We search for the biaxial strain in the (0001) plane that sets the mean nearest-neighbour distance of FeRuBi2O6 (R3) to 2.0945 Å within 0.0020 Å. Each run uses PBE in the unnamed code. Calculations are available only at -2.4, -1.2, 0, +1.2 and +2.4 %.

We begin with 0 %, which gives 2.0853 Å. The current result is too low. It is known that stretching a crystal usually moves its atoms apart. This points to +1.2 %, which yields 2.0936 Å. With this result inside the tolerance, the search stops.